**Searching crystals of space group R-3 that contain oxygen for a given band gap**

Which of 11 crystals of space group R-3 that contain oxygen has a band gap of 6.193 eV, within 0.100 eV? This is answered by calculating the band gap of one candidate at a time, with HSE06 in VASP. The crystal structures had been relaxed with r2SCAN before these calculations were made. Each candidate's mean atomic mass was available from the start and is listed below.

<table>
<tr><th>candidate</th><th>mean atomic mass (u)</th></tr>
<tr><td>HfCdO3</td><td>67.8</td></tr>
<tr><td>La2YAlO6</td><td>49.0</td></tr>
<tr><td>CaTiO3</td><td>27.2</td></tr>
<tr><td>TaNbH2O6</td><td>37.2</td></tr>
<tr><td>WSeO6</td><td>44.9</td></tr>
<tr><td>ZrZnO3</td><td>40.9</td></tr>
<tr><td>ZnSnO3</td><td>46.4</td></tr>
<tr><td>RbAlC2O6</td><td>23.2</td></tr>
<tr><td>KAlC2O6</td><td>18.6</td></tr>
<tr><td>CsAlC2O6</td><td>28.0</td></tr>
<tr><td>YSc2AlO6</td><td>30.2</td></tr>
</table>

Within crystals of space group R-3 that contain oxygen, previous results show an opposite trend between the two properties: as the mean atomic mass increases, the band gap mostly decreases. The next candidate is chosen with this in mind.

1. The first candidate is TaNbH2O6, and its band gap comes out as 3.400 eV.
2. That is below the target. The next candidate therefore has a lower mean atomic mass: KAlC2O6, at 18.6 u, which gives 6.728 eV.
3. By a linear estimate from the last two results, the target corresponds to a mean atomic mass near 21.6 u. The closest remaining candidate is RbAlC2O6 (23.2 u), which yields 6.708 eV.
4. To bring the result down, the search picks a crystal with a higher mean atomic mass: CsAlC2O6 (28.0 u). It gives 6.487 eV.
5. Drawing a straight line through the last two points gives a mean atomic mass of roughly 34.4 u for the target, and the nearest remaining candidate, YSc2AlO6 (30.2 u), yields 6.103 eV.

This crystal fits the search, and no further candidates are needed.